The aim is to find, among 10 crystals of space group R3m, a crystal whose minimum direct gap is 0.43 eV to within 0.05 eV. Candidates were calculated one after another using LDA in SIESTA 5.4.2.

For each candidate, the volume per atom has already been calculated. These values are collected below.

| candidate | volume per atom (Å³) |
|---|---|
| GaSe | 23.813 |
| B5SbAs2P2 | 13.549 |
| NaNbO3 | 12.104 |
| Al5Sb2As2P | 24.504 |
| TaBiC2 | 18.371 |
| CdPbS2 | 28.182 |
| Al3B2As3P2 | 17.863 |
| NbBiC2 | 18.346 |
| VBiC2 | 16.365 |
| SnPb4Te4Se | 31.422 |

Earlier results for crystals of space group R3m show that those with a larger volume per atom mostly have a smaller minimum direct gap. This tendency guides the choice of the next candidate.

The first candidate is B5SbAs2P2, whose minimum direct gap comes out as 1.90 eV. As the result exceeds the target, the search moves to a larger volume per atom. The next candidate, Al5Sb2As2P (24.504 Å³), yields 0.60 eV. To lower the result, a candidate with a larger volume per atom is needed. CdPbS2, at 28.182 Å³, gives 1.67 eV. With CdPbS2, the result departed from the target despite the rule of thumb. Other factors besides the volume per atom evidently play a part, and the search goes on. The next candidate is SnPb4Te4Se, selected for its larger volume per atom of 31.422 Å³, since the previous value was too high. Its result is 0.42 eV. The result falls within the tolerance, so this crystal is the one that was looked for, and the search ends after four runs.